The strain along [001] under uniaxial stress at which the mean nearest-neighbour distance of Ba6In2NF (Fm-3m) reaches 2.931 Å, within 0.002 Å, was sought by calculations at the PET-MAD-S 1.6 level with UPET. Calculations can be performed only at the following settings: -3.6, -2.4, -1.2 and 0 %.

At 0 %, a value of 2.956 Å was obtained in the first run. A value that is too high has been obtained up to this point. Since stretching a crystal usually moves its atoms apart, the setting -1.2 % is selected next, and the result is 2.943 Å. A straight line through the last two runs reaches the target at about -2.3 %. The nearest available setting, -2.4 %, was used next and gave 2.931 Å. This lies within the tolerance, and the search is ended.